Which of 10 crystals with the Heusler structure that contain tin has a density of 16.614 g/cm³, within 0.200 g/cm³? To answer this, candidates are calculated one after another with SevenNet-l3i5 in SevenNet 0.13.0. The candidates and their known mean atomic masses are listed in the table.

```
candidate  mean atomic mass (u)
Ni2CuSn                      75
MgRh2Sn                      87
Ni2RuSn                      84
Cu2AuSn                     111
MgIr2Sn                     132
Ni2AgSn                      86
AuPt2Sn                     176
MnNi2Sn                      73
Ni2AuSn                     108
AgPd2Sn                     110
```

The next candidate was chosen using a trend from earlier results for crystals with the Heusler structure that contain tin: a higher mean atomic mass mostly goes with a higher density.

1. We start with Ni2AgSn, which gives a density of 9.593 g/cm³.
2. The result is below the target, so we choose a crystal with a higher mean atomic mass, namely AuPt2Sn (176 u). It gives 16.518 g/cm³.

This crystal meets the target within the tolerance, which ended the search after two runs.